The task is to find the thickness of a film with (111) faces at which NiSi2 (fluorite) has a mean nearest-neighbour distance of 2.3048 Å, to within 0.0002 Å. The answer is sought through PBEsol calculations in VASP 6.6.1. Only the settings 6.2, 9.3, 12.4 and 15.6 Å may be used for the runs.

A first run at 15.6 Å gives 2.3170 Å.
At the extreme setting used first, the value was too high. This leaves only the settings on one side to be tried. The run at 9.3 Å gives 2.3055 Å.
The last step went the right way but not far enough, so the next run is at 6.2 Å, further on. It gives 2.3049 Å.
The result meets the target within the tolerance, and the search stops here, after three runs.